My goal was to find, among 12 crystals that contain titanium, one whose volume per atom comes to 28.02 Å³ within 0.50 Å³. I ran PBE calculations in VASP for one candidate at a time. The table below gives the mean atomic mass of each candidate, known before the search.

```
candidate	mean atomic mass (u)
KTiNi4 (P4/mmm)	53.6
La2TiF (P4/mmm)	86.2
BaTiO3 (P4/mmm)	46.6
TiH6 (Fm-3m)	7.7
Ba2TiO4 (P4/mmm)	55.2
TiRuO4 (I-4m2)	35.5
ZrTi3N4 (P-6m2)	36.4
Ti3B2 (R-3m)	33.0
MgTi2N2 (P-3m1)	29.6
TiAl3 (Cm)	32.2
Ti2Al3Ru (Cmmm)	46.3
TiIn4 (Im-3m)	101.4
```

Among crystals that contain titanium, a higher mean atomic mass has mostly gone with a larger volume per atom in earlier results. I let that steer which candidate to try.

I started with ZrTi3N4, whose volume per atom came out at 10.25 Å³. Too low. Next I took TiIn4, whose mean atomic mass is higher (101.4 u), and got 27.85 Å³. That makes this the crystal I was after, matching 28.02 Å³ closely enough.